Among 11 crystals that contain silicon, I looked for one with a minimum direct gap of 3.83 eV within 0.20 eV, calculating the minimum direct gap with revTPSS in VASP for one candidate at a time. For the geometries, I used structures relaxed beforehand with a different method, r2SCAN.

The table below gives the known mean atomic mass of every candidate.

| candidate | mean atomic mass (u) |
|---|---|
| Si3Ge2Sn (P3m1) | 58.04 |
| AlSiP3 (Pnma) | 29.60 |
| Si7Ge3 (Imm2) | 41.45 |
| HfSi3O8 (C2/m) | 32.56 |
| Zn3SiGe2N6 (C2/m) | 37.79 |
| Si3SnO8 (Immm) | 27.58 |
| SiO2 (rutile) | 20.03 |
| NaLaSi2O6 (P4/mmm) | 31.41 |
| Si2GeSnO8 (P3) | 31.29 |
| Si2PN3 (P2_1) | 21.53 |
| ZrSiC2 (P3m1) | 35.83 |

Among crystals that contain silicon, a higher mean atomic mass has in earlier calculations mostly gone together with a smaller minimum direct gap, and I relied on this to choose the next candidate.

My first calculation was for HfSi3O8, giving 3.58 eV. With the result too low, I selected Si2GeSnO8, which has a lower mean atomic mass of 31.29 u. It yielded 3.78 eV. The crystal thus meets the criterion, and the search was complete after two runs.